## Search over biaxial strain in the (001) plane for the target volume per atom of Si3GeSn2N8 (Pm)

Objective: find the biaxial strain in the (001) plane at which the volume per atom of Si3GeSn2N8 (Pm) reaches 12.73 Å³, within 0.02 Å³. Method: SevenNet-l3i5 calculations in SevenNet 0.13.0. Only the settings -3, -2, -1 and 0 % can be run.

The search starts at 0 %, which gives 13.03 Å³. Stretching a crystal usually gives it more volume. With the value too high, this points to -1 % as the next setting. Result: 12.88 Å³. By a linear estimate, the target lies at about -2.0 %. Running at the nearest available setting, -2 %, gives 12.72 Å³. Result accepted: 12.72 Å³ at -2 %. This meets the target after three runs.